At what pressure does the minimum direct gap of MgZnO2 (R3m) reach 2.15 eV, within 0.01 eV? We answer this with SCAN calculations in GPAW. The structures used here come from an earlier relaxation with PBE. The calculations can be done at 0, 3, 6 and 12 GPa. No other settings are available.

At 0 GPa, the first run gives 2.06 eV. The first run sat at one end of the settings, and the value was too low. There is nowhere to go but the other way. So the next run uses 6 GPa, which gives 2.18 eV. The results at 0 GPa and 6 GPa fall on either side of the target. We try 3 GPa, which lies between them, and get 2.13 eV. Neither 3 GPa nor 6 GPa gives a result within the tolerance. These two settings sit next to each other, and 2.15 eV lies between what they give. So there is no setting left to try. The nearest result comes from 3 GPa: 2.13 eV. Joining the two results with a straight line gives about 4.2 GPa for the target.